Using Elk with WC, the band gap was computed candidate by candidate to find which of 11 crystals that contain oxygen comes to 2.5 eV within 0.1 eV. Before these calculations, the structures had been relaxed with PBEsol. Each candidate's mean atomic mass, known before the search, is shown below.

| candidate | structure | mean atomic mass (u) |
|---|---|---|
| TaAlPb2O6 | P4/mmm | 72 |
| Ba2CaPbO | P4/mmm | 108 |
| HgO | wurtzite | 108 |
| ZrO2 | fluorite | 41 |
| YAgSO | Pmm2 | 61 |
| BaZr2SnO6 | Amm2 | 53 |
| HfNbO4 | P-4m2 | 56 |
| LaO | rock salt | 77 |
| NaNbO3 | R3m | 33 |
| HfNbO4 | Cmmm | 56 |
| ZrGeO3 | cubic perovskite | 42 |

Among crystals that contain oxygen, a higher mean atomic mass has mostly gone with a smaller band gap in earlier results, and the choice of candidates follows this trend. Calculation starts with ZrGeO3, which gives 1.4 eV. Since the value falls short, a candidate with a lower mean atomic mass comes next. That is NaNbO3 (33 u), which gives 2.5 eV. The search stops with NaNbO3, which gives 2.5 eV and so meets the target.